## The volume per atom of Pb2BrClF2 (P4mm) as a function of strain along [100] under uniaxial stress: locating a target value

The question is at which strain along [100] under uniaxial stress the volume per atom of Pb2BrClF2 (P4mm) reaches 22.368 Å³, within 0.004 Å³. We answer it with PBE calculations in VASP 6.6.1. Keep in mind that calculations are possible at -3, -1.5, 0, +1.5 and +3 % and at no other settings.

We start at 0 % and obtain 22.339 Å³. Known from physics: stretching a crystal usually gives it more volume. With the current value too low, the search moves to +3 % and obtains 22.403 Å³. The last two runs, joined by a straight line, point to roughly +1.4 %. At +1.5 %, the nearest setting available, the result is 22.368 Å³. This lies within the tolerance around the target of 22.368 Å³, so the search ends after three runs.